Out of 10 crystals that contain molybdenum, the goal is one with a density of 11.6 g/cm³, within 0.3 g/cm³. Candidates are calculated one after another with SevenNet-0 in SevenNet.

The mean atomic mass is already known for every candidate, as listed below.

| candidate | structure | mean atomic mass (u) |
|---|---|---|
| PtRhMo2 | Pmm2 | 122 |
| Cr2RuMoN4 | Pmm2 | 45 |
| MoPb2O5 | C2/m | 74 |
| NbMoO5 | Amm2 | 38 |
| HfMoN2 | P-3m1 | 76 |
| MoC | rock salt | 54 |
| SrMoTeO6 | P312 | 45 |
| HfMoP2 | Imm2 | 84 |
| Fe2Mo | P6_3/mmc | 69 |
| WMo | Cmme | 140 |

Looking at earlier results for crystals that contain molybdenum, the ones with a higher mean atomic mass mostly show a higher density, so the mean atomic mass serves as a guide in the choice.

1. The first candidate is MoC, and its density comes out at 8.5 g/cm³.
2. To bring the value up, the next candidate needs a higher mean atomic mass. That is HfMoN2, with 76 u, which gives 11.6 g/cm³.

So this crystal is the one, found after two runs.